The task is to find the strain along [1-100] under uniaxial stress that brings the density of W4Se7S (P3m1) to 9.133 g/cm³ within 0.010 g/cm³. To this end, calculations were performed with PBE+D3(BJ) in VASP. Calculations can be carried out only at the following settings: 0, +1.2, +2.4 and +3.6 %.

The initial run was made at 0 % and produced 9.348 g/cm³.

It is established that stretching a crystal usually lowers its density. Given that the value so far is too high, the next setting to examine is +1.2 %, and its result is 9.275 g/cm³.

A linear estimate from the last two results places the target at about +3.5 %. The run was made at +3.6 %, the closest setting available, and yielded 9.129 g/cm³.

This value agrees with the target of 9.133 g/cm³ within the tolerance, and the search ends here.